Suppose we need a crystal with an ionisation energy of 4.97 eV, within 0.02 eV, from a set of 8 films that contain tellurium. Calculations with PBE in SIESTA are done for one candidate after another. Before these calculations, all structures were relaxed with LDA. For each candidate the band gap is already known from earlier calculations. These values are collected below.

\begin{tabular}{lrrr}
\hline
candidate & crystal structure & film & band gap (eV) \\
\hline
Ga2GeTe(11-20) & R3m & 4.2 Å & 1.2 \\
Ge2SnTe2Se(11-20) & P3m1 & 6.2 Å & 0.4 \\
MgCdTe2(11-20) & P3m1 & 4.5 Å & 3.0 \\
Pt2TeSeS2(010) & Cm & 3.8 Å & 0.5 \\
Zn2CdHg2Te5(010) & Cm & 8.8 Å & 1.6 \\
Sb4Te5Se(110) & C2/m & 14.2 Å & 0.2 \\
ZnTe(110) & zinc blende & 6.4 Å & 1.7 \\
ZnHgTeSe(11-20) & R3m & 6.4 Å & 1.6 \\
\hline
\end{tabular}

Since earlier results for films that contain tellurium show that a larger band gap mostly goes with a higher ionisation energy, this trend serves as a guide in the search.

1. A first calculation for Ga2GeTe(11-20) yields an ionisation energy of 4.90 eV.
2. The value lies below the target, so the next candidate should have a larger band gap. We choose Zn2CdHg2Te5(010) (1.6 eV) and obtain 4.97 eV.

This is the crystal we wanted, and the search ended after two runs.